The problem is to find which of 9 crystals of three elements has a minimum direct gap of 6.73 eV, within 0.20 eV. The minimum direct gap is calculated with r2SCAN0 in VASP 6.6.1, for one candidate at a time. Before these calculations, the structures were relaxed with a different method, HSE06.

We have at our disposal the mean atomic mass of each candidate, listed in the table below.

| candidate | mean atomic mass (u) |
|---|---|
| AlAgSe2 (I-42d) | 73 |
| ZrSiO4 (F-43m) | 31 |
| LaAlO3 (R-3c) | 43 |
| CdPb5S6 (C2/m) | 112 |
| ZnGeP2 (I-42d) | 50 |
| GaAgTe2 (I-42d) | 108 |
| HfSiO4 (F-43m) | 45 |
| SrZrN2 (R-3m) | 52 |
| SrHfO3 (I4/mcm) | 63 |

The choice is guided by a tendency seen in earlier results for crystals of three elements: a higher mean atomic mass mostly goes with a smaller minimum direct gap.

The first candidate is ZnGeP2. Its minimum direct gap comes out as 2.86 eV. As the result is too low, we proceed to ZrSiO4, whose mean atomic mass of 31 u is lower. The calculation gives 7.45 eV. The last two results suggest, on a straight line, a mean atomic mass of about 34 u. We therefore calculate LaAlO3, whose mean atomic mass of 43 u is the closest remaining, and obtain 6.67 eV. The result matches the target of 6.73 eV within the tolerance, so this is the crystal we were looking for.